## Reaching a target median optical transition energy in SiC2N4 (Pn-3m) by varying the biaxial strain in the (111) plane

The task is to find the biaxial strain in the (111) plane that brings the median optical transition energy of SiC2N4 (Pn-3m) to 6.047 eV, within 0.004 eV. Each run is a PBEsol calculation in VASP. Runs are available only at 0, +1.2, +2.4 and +3.6 %.

The starting point is 0 %. There the value is 5.927 eV.

The first run used an extreme setting. Its value is too low. Only settings on one side remain. The next run uses +2.4 %. It gives 6.033 eV.

The last step helped but fell short. Going on to +3.6 % gives 6.055 eV.

The target, 6.047 eV, falls between the results for +2.4 % and +3.6 %. These two settings are neighbours. Neither run comes within the tolerance. +3.6 % is closest, with 6.055 eV. Linear interpolation puts the target at about +3.2 %.